The question here is which biaxial strain in the (0001) plane brings the mean nearest-neighbour distance of ZnCd5O6 (P-3m1) to 2.304 Å within 0.002 Å, and we address it with PBEsol in Quantum ESPRESSO 7.5. Runs were possible at 0, +1.5, +3 and +4.5 % and at no other settings, which limits the question to these points.

The search opens with a run at +3 %, which gives 2.327 Å. The value so far was too high. Because stretching a crystal usually moves its atoms apart, the next run used +1.5 %, which gave 2.315 Å.

Drawing a straight line through the last two results places the target near +0.1 %. The run at 0 %, the nearest possible setting, gives 2.303 Å. This meets the target of 2.304 Å within the tolerance, and the search stops.